This section searches 14 crystals that contain barium for one with a formation energy of −3.1205 eV/atom within 0.1000 eV/atom. Each candidate's formation energy is calculated in turn with PBE, using VASP 6.6.1.

Earlier calculations give the following values of volume per atom for the candidates.

| candidate | structure | volume per atom (Å³) |
|---|---|---|
| BaCd3Fe8 | I4_1/amd | 17.3 |
| BaSrFe4 | C222_1 | 21.5 |
| Ba3HfTi2O9 | Cmmm | 13.7 |
| Ba4Nb2O9 | P-3m1 | 17.3 |
| Ba4SnPbO8 | P2/m | 17.9 |
| BaFe2As4 | Fddd | 21.6 |
| BaSrHfPbO6 | Pmm2 | 15.2 |
| BaNiBi | Pnma | 26.9 |
| Ba3Al3SiGe2 | R32 | 28.4 |
| BaZr2PbO6 | Cmcm | 14.8 |
| Ba2Ca2Li3MgZn4 | Pm | 25.7 |
| Ba2Zr2N3F3 | P4mm | 17.6 |
| BaZrO3 | Imma | 15.2 |
| BaLaGaO4 | I4mm | 14.6 |

Earlier results for crystals that contain barium show that those with a larger volume per atom mostly have a higher formation energy, and this guides the choice of candidates.

The first candidate is BaZr2PbO6, whose formation energy comes out at −2.9037 eV/atom. The result lies above the target. The next choice, Ba3HfTi2O9, has a smaller volume per atom of 13.7 Å³ and gives −3.1758 eV/atom. This is the crystal that was sought, and the search ends here.